**The density of states near the Fermi level of crystals of space group R3m that contain ruthenium: looking for a target value**

Which of 8 crystals of space group R3m that contain ruthenium has a density of states near the Fermi level of 0.97 states/eV per atom, within 0.02 states/eV per atom? To find out, the density of states near the Fermi level was calculated for one candidate after another with r2SCAN in VASP 6.6.1. Prior to the calculations reported here, each structure was relaxed with PBEsol.

The table below gives the mean atomic mass of every candidate, which was known beforehand.

| candidate | mean atomic mass (u) |
|---|---|
| CoIr2Ru2 | 129.1 |
| RuBiO3 | 71.6 |
| FeRuAs2O6 | 40.3 |
| ZnRuP2 | 57.1 |
| CdRuP2 | 68.9 |
| Ru4GeC3 | 64.1 |
| MgRuP2 | 46.8 |
| Co2NiRu2 | 75.7 |

In earlier results for crystals of space group R3m that contain ruthenium, the mean atomic mass and the density of states near the Fermi level mostly rise together, with a higher mean atomic mass going with a higher density of states near the Fermi level, and this guided the choice. The calculation for MgRuP2, the first candidate, gives 0.79 states/eV per atom. Since the result is too low, I moved to CdRuP2, whose mean atomic mass is higher at 68.9 u, and this gives 0.80 states/eV per atom. The result falls short of the target, so RuBiO3 was chosen for its higher mean atomic mass (71.6 u). It gives 0.31 states/eV per atom. For RuBiO3 the value went the wrong way, which shows that the mean atomic mass does not decide everything. The search carries on from here. Since the result is too low, I moved to CoIr2Ru2, whose mean atomic mass is higher at 129.1 u, and this gives 0.97 states/eV per atom. This is within the tolerance, so this crystal is the one that was being looked for.